## Finding the strain along [1-100] under uniaxial stress that gives Mn3Pt2Mo3 (P-6m2) a chosen density

For Mn3Pt2Mo3 (P-6m2), we search for the strain along [1-100] under uniaxial stress that gives a density of 12.57 g/cm³ within 0.01 g/cm³. The calculations use PET-MAD-S 1.6 in UPET. Only the settings 0, +0.8, +1.6 and +2.4 % are open to calculation.

The first run, at 0 %, gives 12.66 g/cm³. The current result is too high. It is known that stretching a crystal usually lowers its density. The search accordingly steps to +0.8 %, where the value becomes 12.63 g/cm³.

The last two runs, joined by a straight line, point to about +2.40 %. At +2.4 %, the nearest available setting, the result is 12.57 g/cm³. The result of 12.57 g/cm³ at +2.4 % satisfies the target, and we end the search after three runs.